## A search over crystals that contain lithium for a set effective hole mass

Exercise: which of 12 crystals that contain lithium has an effective hole mass of 1.877 mₑ, within 0.100 mₑ? The effective hole mass is calculated with LDA in GPAW 26.7.0, one candidate at a time. The table lists the minimum direct gap for each candidate. These values come from earlier calculations.

| candidate | minimum direct gap (eV) |
|---|---|
| Li3P (P6_3/mmc) | 2.00 |
| NaLi2Bi (Heusler) | 0.76 |
| NaLi2Sb (Heusler) | 1.92 |
| LiInS2 (P3m1) | 0.58 |
| CaLiP (P-62m) | 1.20 |
| Li2MoGeO6 (R-3) | 2.65 |
| LiHF2 (R-3m) | 8.33 |
| Li2SbPO6 (R-3) | 2.77 |
| BaLiBi (P-6m2) | 0.32 |
| LiScO2 (P4_12_12) | 4.33 |
| LiScBr4 (Cmmm) | 1.92 |
| Li2CdSnS4 (I-42m) | 1.80 |

For crystals that contain lithium, earlier results link the two properties: a larger minimum direct gap mostly comes with a larger effective hole mass. This tells us which candidate to try. The first candidate is LiHF2. Its effective hole mass comes out as 3.517 mₑ. The value exceeds the target. Next is LiScO2, with a smaller minimum direct gap, namely 4.33 eV. The calculation gives 4.308 mₑ. The value for LiScO2 went away from the target. The minimum direct gap is clearly not the only factor. The search continues. We are too high. A crystal with a smaller minimum direct gap should help. LiInS2 has 0.58 eV and gives 0.720 mₑ. By a linear estimate, the target needs a minimum direct gap of about 1.79 eV. The nearest crystal left is Li2CdSnS4, with 1.80 eV. Its value is 0.529 mₑ. For Li2CdSnS4 the value moved the wrong way. The rule of thumb fails here. The minimum direct gap alone does not decide the result. We continue. We are too low. A crystal with a larger minimum direct gap should help. Li2SbPO6 has 2.77 eV and gives 2.106 mₑ. The last two results define a straight line. On it, the target falls at a minimum direct gap of about 2.63 eV. Li2MoGeO6 comes closest, with 2.65 eV, and gives 1.914 mₑ. This matches the target of 1.877 mₑ, so this crystal is the answer.